Which strain along [010] under uniaxial stress gives the wanted volume per atom for KHf2BiO6 (Pmm2)

I want the strain along [010] under uniaxial stress at which the volume per atom of KHf2BiO6 (Pmm2) reaches 14.20 Å³, within 0.02 Å³. I calculate it with PBE in VASP 6.6.1. The available settings are -3, -1.5, 0, +1.5 and +3 %, and nothing in between.

The first run, at 0 %, gives 14.38 Å³.

So far the result is too high. I know that stretching a crystal usually gives it more volume. That points to -1.5 %, and there I got 14.28 Å³.

Drawing a straight line through the last two results, I expect the target at about -2.7 %. At -3 %, the nearest setting, the result is 14.21 Å³.

This is close enough to 14.20 Å³. The search ends after three runs.